**The pressure that gives GeSnO4 (Cmmm) a chosen lattice parameter b**

The target is a lattice parameter b of 6.584 Å for GeSnO4 (Cmmm), within 0.005 Å. The setting to vary is pressure. Each run uses PBE in VASP 6.6.1. The settings at which a calculation may be performed are restricted to 0, 2.5, 5 and 7.5 GPa.

The first result is 6.654 Å. It comes from the run at 0 GPa. So far the result was too high. It is known that pressure usually shortens the lattice parameters. That pointed to 2.5 GPa as the next setting. The run gave 6.618 Å. A linear estimate from the last two runs points to about 4.9 GPa. The run at 5 GPa is the nearest possible. Its value is 6.585 Å. This result is within the tolerance. In total the search used three runs.

The table shows each run in turn. The first row is the first run made.

\begin{tabular}{lr}
\hline
pressure (GPa) & b (Å) \\
\hline
0 & 6.654 \\
2.5 & 6.618 \\
5 & 6.585 \\
\hline
\end{tabular}